Our goal is to find, among 12 crystals that contain antimony, a crystal with an effective electron mass of 0.347 mₑ, to within 0.030 mₑ. The effective electron mass is calculated with PBE in VASP 6.6.1, one candidate at a time. Before any of this, the structures had already been relaxed with PBEsol. Earlier calculations give us the minimum direct gap of every candidate, as listed here:

| candidate | minimum direct gap (eV) |
|---|---|
| PbSbS2Br (C2/m) | 1.39 |
| TaAl2SbO8 (Cm) | 3.14 |
| NbGe2SbO6 (Amm2) | 1.80 |
| Al4GaSbAs4 (R3m) | 0.70 |
| Al6SbAs2P3 (C2) | 1.17 |
| LiCr4SbO8 (I-4m2) | 1.28 |
| Sr2NbSbO6 (Amm2) | 2.63 |
| Al6Sb3As2P (Pm) | 0.60 |
| NaSbF6 (Fm-3m) | 4.99 |
| Sr4Sb2O (I4/mmm) | 1.02 |
| BaTaSbO6 (P312) | 2.77 |
| Ca4SbAsO (I4mm) | 1.26 |

Earlier results give a useful rule for crystals that contain antimony: where the minimum direct gap is larger, the effective electron mass is mostly larger as well. We let this guide the choice.

The first candidate is NbGe2SbO6, which gives 0.451 mₑ.

The result exceeds the target. The next choice, LiCr4SbO8, has a smaller minimum direct gap of 1.28 eV and gives 0.862 mₑ.

With LiCr4SbO8 we actually got further from the target, which the rule of thumb didn't predict. Clearly the minimum direct gap doesn't decide everything. The next candidate, Al4GaSbAs4, has a smaller minimum direct gap of 0.70 eV, chosen because the last result was too high. Its result is 0.348 mₑ.

This is the one, so we stop the search here.